For Cs2HI (P4/mbm), which biaxial strain in the (001) plane gives a mean nearest-neighbour distance of 3.3067 Å, within 0.0010 Å? We answer this with calculations in VASP 6.6.1, using MS2. A run may be requested at -0.5, 0, +0.5 and +1 %, but not at any other setting.

The first run, at -0.5 %, gives 3.2940 Å. As things stand the result is too low. We know that stretching a crystal usually moves its atoms apart, and this points towards 0 %. That setting gives 3.2988 Å. A straight line through the last two runs reaches the target at about +0.82 %. The nearest available setting is +1 %, which gives 3.3088 Å. The target lies between the results at 0 % and at +1 %, so the next run is at +0.5 %, between the two. It gives 3.3039 Å. The search ends without a setting that fits. Between +0.5 % and +1 %, which sit next to each other among the available settings, the results bracket 3.3067 Å but both miss the tolerance. The nearer one is +1 %, giving 3.3088 Å, and a straight-line estimate places the target at about +0.79 %.